Sought: the strain along [010] under uniaxial stress that gives TaNbO5 (C2/m) a mean nearest-neighbour distance of 1.925 Å, within 0.002 Å. All runs were made with PBE in VASP 6.6.1. No settings other than -2, -1, 0, +1 and +2 % were considered in the calculations.

First, a run at 0 % is performed, giving 1.942 Å. The next run used −2 %, which gave 1.915 Å. This setting was chosen on the side indicated by physics, since stretching a crystal usually moves its atoms apart and the preceding value was too high.

By a linear estimate from the last two runs, the target lies at about −1.3 %. The run is made at the nearest available setting, −1 %, and gives 1.926 Å. This value lies within the tolerance, so the search was concluded after three runs.